Finding the strain along [110] under uniaxial stress that gives Zr3Hf2CN4 (I4mm) a chosen density

The task is to find the strain along [110] under uniaxial stress at which the density of Zr3Hf2CN4 (I4mm) reaches 9.44 g/cm³, within 0.01 g/cm³. We answer this with PBE calculations in VASP. The available settings are -1, 0, +1 and +2 %. Calculations at any other setting cannot be requested.

We start at 0 % and obtain 9.56 g/cm³. So far the result is too high, and stretching a crystal usually lowers its density. The search therefore moves to +2 %, on the side that corrects this, and obtains 9.44 g/cm³. With that, the target is reached within the tolerance and the workflow stops.